### Control of the mean nearest-neighbour distance of LaRu4P12 (Im-3) through the biaxial strain in the (111) plane

Calculations with VASP at the PBEsol level were used to find the biaxial strain in the (111) plane for which the mean nearest-neighbour distance of LaRu4P12 (Im-3) lies within 0.001 Å of 2.327 Å. I could run the calculations only at the following settings: -2.4, -1.6, -0.8 and 0 %.

The starting point was 0 %, where the value came out as 2.347 Å.

It is known that stretching a crystal usually moves its atoms apart. Because the current value was too high, this pointed to -0.8 % as the next setting, and the run there gave 2.336 Å.

The last two runs, joined by a straight line, point to about -1.45 %. I therefore calculated at -1.6 % and obtained 2.326 Å.

The result meets the target of 2.327 Å within the tolerance, which ended the search after three runs.